We calculate the effective hole mass of 10 crystals of space group I4/mmm one by one with PBE in GPAW until one lands within 0.1 mₑ of 2.2 mₑ. We already know the minimum direct gap of each candidate from earlier calculations, listed here.

| candidate | minimum direct gap (eV) |
|---|---|
| CaPb2Cl6 | 2.5 |
| Ca3Br4F2 | 4.1 |
| Sc2SO2 | 2.3 |
| BaCu2Se2 | 0.4 |
| Na3AuBr4 | 2.0 |
| Sc2SeO2 | 2.0 |
| Sr4P2O | 1.3 |
| Cs2InCuBr6 | 1.0 |
| Sr2ZrO4 | 3.4 |
| Sr2CaCl6 | 4.5 |

Earlier results show a trend within crystals of space group I4/mmm. A larger minimum direct gap mostly comes with a larger effective hole mass, which points to the next candidate. The first candidate is Na3AuBr4, with an effective hole mass of 0.6 mₑ. The result falls short of the target. We move to a larger minimum direct gap and take Sr2CaCl6 (4.5 eV), which yields 2.2 mₑ. That result matches the target within the tolerance, and this crystal is the one the search looks for.